Screening of crystals that contain oxygen for a target Debye temperature

Calculations with MACE-MPA-0 in MACE 0.3.16 are made, candidate by candidate, to find which of 10 crystals that contain oxygen reaches a Debye temperature of 608 K within 10 K. Each candidate is listed below with its known mean atomic mass.

```
candidate  structure  mean atomic mass (u)
Ti2ZnCdO6         R3                  37.0
HfO2        I4_1/amd                  70.2
Sr2HfTiO6     P4/mmm                  49.8
MgZn5O6           Cm                  37.3
Cd2SiSnO6      Fm-3m                  46.8
MgSc4ZnO8      F-43m                  28.4
SrTi2SnO6      Fm-3m                  39.8
Ce2AlRuO6     P4/mmm                  50.4
HfNiBi2O6         R3                  75.1
Hf2ZnHgO6        R-3                  71.9
```

Among crystals that contain oxygen, a higher mean atomic mass has mostly gone with a lower Debye temperature in earlier results. The choice of candidate is guided by this.

For Hf2ZnHgO6, the first candidate, a Debye temperature of 410 K is obtained.

As the last value lies below the target, Cd2SiSnO6, with a lower mean atomic mass of 46.8 u, follows. It yields 296 K.

For Cd2SiSnO6, the result departs from the target, against the expected tendency. This shows that more than the mean atomic mass is involved. The search proceeds. With the result too low, MgSc4ZnO8 is calculated next, as its mean atomic mass of 28.4 u is lower. The value obtained is 616 K.

This crystal is therefore the one sought, and the search ends after three runs.